### Finding the biaxial strain in the (0001) plane at which TaW2MoN4 (P3m1) reaches a target mean nearest-neighbour distance

We want the biaxial strain in the (0001) plane at which TaW2MoN4 (P3m1) has a mean nearest-neighbour distance of 1.9758 Å. A tolerance of 0.0005 Å is allowed. The runs use PBEsol in VASP. Only -1.2, 0, +1.2 and +2.4 % can be used as settings.

The search begins at 0 %, where the value is 1.9735 Å. Too low. With one point the direction is unclear. A second run at +2.4 % gives 1.9667 Å.

A straight line through the last two runs reaches the target at about -0.8 %. The nearest available setting is -1.2 %. It gives 1.9761 Å. The target of 1.9758 Å is met at -1.2 %, with 1.9761 Å.

Table of runs, in the order made:

```
strain (%),mean nearest-neighbour distance (Å)
0,1.9735
2.4,1.9667
-1.2,1.9761
```